Searching crystals of space group P2_13 for a chosen maximum zone-centre phonon frequency without LO shift

In this example, the question is which of 10 crystals of space group P2_13 has a maximum zone-centre phonon frequency without LO shift of 288.68 cm⁻¹, within 7.00 cm⁻¹. We calculate the maximum zone-centre phonon frequency without LO shift for one candidate at a time, using PBE in VASP.

The following table shows the mean atomic mass of each candidate, known in advance.

\begin{tabular}{lr}
\hline
candidate & mean atomic mass (u) \\
\hline
AlCo & 42.96 \\
PdSi & 67.25 \\
RuSi & 64.58 \\
FeSi & 41.97 \\
CoGe & 65.78 \\
AlPt & 111.03 \\
OsSi & 109.16 \\
PtSi & 111.58 \\
SiO2 & 20.03 \\
NiSi & 43.39 \\
\hline
\end{tabular}

For crystals of space group P2_13, earlier results show a common pattern: when the mean atomic mass is higher, the maximum zone-centre phonon frequency without LO shift is mostly lower. Let's use that to pick candidates. First on the list is FeSi, which gives a maximum zone-centre phonon frequency without LO shift of 464.37 cm⁻¹. The value lies above the target. A crystal with a higher mean atomic mass is therefore next: RuSi, whose mean atomic mass is 64.58 u. It gives 433.75 cm⁻¹. Because the result is too high, we choose CoGe, whose mean atomic mass of 65.78 u is higher. Its result is 285.49 cm⁻¹. That value is close enough to the target of 288.68 cm⁻¹, and this crystal is the one the search was after. It took three runs.